# Screening crystals of space group Fd-3m by longitudinal speed of sound

Goal: a longitudinal speed of sound of 4.404 km/s, to within 0.100 km/s. The candidates are 10 crystals of space group Fd-3m. PET-OMat-S calculations in UPET are run for one at a time. From earlier calculations, we already have the volume per atom for each candidate:

| candidate | volume per atom (Å³) |
|---|---|
| La2V2O7 | 12.9 |
| RbOs2S6 | 25.0 |
| Ge3N4 | 10.2 |
| FeRu | 12.9 |
| Zn2Re2O7 | 11.9 |
| KOs2S6 | 24.7 |
| RbAlO2 | 16.7 |
| CsOs2S6 | 25.3 |
| FeNiO2 | 10.0 |
| NbVC2 | 10.2 |

Among crystals of space group Fd-3m, a larger volume per atom mostly goes with a lower longitudinal speed of sound. Earlier results show this. We use it to pick the next candidate.

We start with Zn2Re2O7. The result is 5.501 km/s.

Too high. We move to a larger volume per atom and pick La2V2O7 (12.9 Å³). The result is 6.693 km/s.

For La2V2O7, the value went the wrong way. So volume per atom alone does not decide the result. We continue. To bring the value down, the search turns to RbOs2S6, which has a larger volume per atom of 25.0 Å³. Its result is 4.449 km/s.

The result matches 4.404 km/s within the tolerance. The search among the crystals stops here.